Calculations with PBEsol in the unnamed code were used to find the pressure at which the lattice parameter a of Y2InCu3O6 (C2/m) came to 5.82 Å, to within 0.01 Å. Runs were available for 0, 4, 8 and 12 GPa, and only for these.

At 0 GPa, the starting point, the result was 5.98 Å.
The value so far was too high. Because pressure usually shortens the lattice parameters, the next run used 4 GPa, which gave 5.90 Å.
From the last two runs, a linear estimate placed the target near 8.0 GPa. Since 8 GPa was the closest available setting, it was used, giving 5.83 Å.
The result lay within the tolerance of the target, so no further runs were made.